Target: Debye temperature of Al2Ru (Fddd) equal to 588 K, tolerance 2 K. Variable: pressure. Method: PBEsol. Program: VASP. Runs are available only at the following settings: 0, 2, 4 and 8 GPa.

Run 1, at 0 GPa: 579 K. The first run used a setting at one end of the available range and gave a value below the target. Only settings on one side remain. The next run uses 2 GPa and gives 587 K. The search is terminated: the tolerance is satisfied after two runs.